Finding the biaxial strain in its plane that brings ZnO (single layer) to a chosen mean nearest-neighbour distance

At which biaxial strain in its plane does the mean nearest-neighbour distance of ZnO (single layer) reach 2.0042 Å, within 0.0030 Å? Calculations with rigid-ion Morse in LAMMPS 22 Jul 2025 answer this. Each candidate setting must come from this list: 0, +0.75, +1.5 and +3 %.

At 0 %, the calculation returns 1.9890 Å. The value so far is too low. Since stretching a crystal usually moves its atoms apart, the next run moves to +0.75 %, which gives 2.0039 Å. This result lies close enough to the target of 2.0042 Å, and the search ends after two runs.